## Matching the mean nearest-neighbour distance of AlInAs2 (R3m) to a goal through the pressure

The question here is at which pressure the mean nearest-neighbour distance of AlInAs2 (R3m) reaches 2.4390 Å, within 0.0040 Å. We answer it with LDA calculations in VASP. The available settings are limited to 0, 2, 4 and 8 GPa.

At 0 GPa, the first calculation yields 2.4827 Å.

Our current value is too high, and pressure usually brings the atoms closer together. The search therefore moves to 4 GPa, which gives 2.4401 Å. The result is close enough to the target, so we are done after two runs.